We determine the strain along [1-100] under uniaxial stress at which the mean nearest-neighbour distance of AlGaIn2O6 (R3) reaches 1.969 Å to within 0.001 Å, using MACE-MPA-0 calculations performed with MACE. In the present work, only the settings -2.25, -1.5, -0.75 and 0 % were accessible to calculation.

The first run, at 0 %, gives 1.972 Å. The value obtained so far is too high. Since stretching a crystal usually moves its atoms apart, the next run used -1.5 %, which gave 1.966 Å. The straight line through the preceding two runs meets the target at roughly -0.75 %. At the nearest available setting, -0.75 %, the result is 1.969 Å. This falls within the tolerance, and the search is accordingly concluded.